For SnS2 (CdI2 type), the strain along [1-100] under uniaxial stress is to be found at which the minimum direct gap comes to 2.35 eV, with a tolerance of 0.02 eV. The runs are done with G0W0@PBE in ABINIT 10.8.3. All structures had been relaxed beforehand, with PBE+D3(BJ). No settings other than -1, 0, +1 and +2 % are accessible for the runs.

First, +1 % is tried. This gives 2.47 eV.

This lies above the target. To see which way to go, a second run is made at 0 %, which gives 2.59 eV.

A straight line through the last two runs reaches the target at about +2.0 %. The nearest available setting, +2 %, gives 2.35 eV.

With this, the target of 2.35 eV is met within the tolerance, and the search is ended.